Which of 13 crystals that contain tellurium has a Debye temperature of 268.4 K, within 5.0 K? To answer this, the Debye temperature is computed for each candidate in turn, with PET-OMat-S in UPET. The volume per atom of each candidate, known from earlier calculations, is listed in the following table.

```
candidate             volume per atom (Å³)
Fe5NiTe6 (P-3m1)                    18.266
Mg2HgTe2Se (I-4m2)                  32.533
GaCuTeS (Pm)                        27.028
Mg2Hg2TeSe3 (R3m)                   30.553
Ge5TeSe4 (C2/m)                     23.664
Mg2Zn2TeSe3 (Fmm2)                  26.849
Li8TeS3 (Pm-3m)                     17.250
BeCd2Te3 (P3m1)                     31.608
Sn2PbTe2Se (P3m1)                   32.158
MgCdHg2Te3S (Aem2)                  33.282
Zn3Cd3TeSe3S2 (P31m)                26.384
Mg2CdHgTe4 (Cm)                     35.517
Mg3Cd3TeS5 (P3m1)                   26.086
```

Among crystals that contain tellurium, earlier calculations indicate that those with a larger volume per atom generally have a lower Debye temperature, and the selection was made on this basis.

The search begins with Li8TeS3, which gives 434.2 K. To lower the result, a candidate with a larger volume per atom is selected: Mg2Hg2TeSe3 (30.553 Å³), giving 166.4 K. From the last two results, a linear estimate gives a volume per atom of roughly 25.486 Å³. The nearest remaining candidate, Mg3Cd3TeS5, has 26.086 Å³ and gives 238.7 K. A linear estimate from the last two results places the target near a volume per atom of 24.251 Å³. The closest remaining candidate is Ge5TeSe4 (23.664 Å³), which gives 270.6 K. Its value lies within the tolerance, and it is thus the crystal sought.